Tuning the band gap of Cs2TeCl6 (Fm-3m) by pressure

The target is a band gap of 2.235 eV for Cs2TeCl6 (Fm-3m), with a tolerance of 0.020 eV. We vary the pressure and compute each setting with PBEsol in the unnamed code. Runs are possible only at 0, 1, 2 and 3 GPa, and the search therefore stays within this set.

At 0 GPa, the first calculation yields 2.577 eV. An extreme setting opens the search, and its result exceeds the target. The remaining candidates therefore all lie on one side. The protocol now runs 2 GPa and records 2.317 eV.

From a linear estimate through the last two points, the target lies at about 2.6 GPa. At the nearest setting, 3 GPa, we find 2.226 eV. This is close enough to the target of 2.235 eV, and the protocol ends after three runs.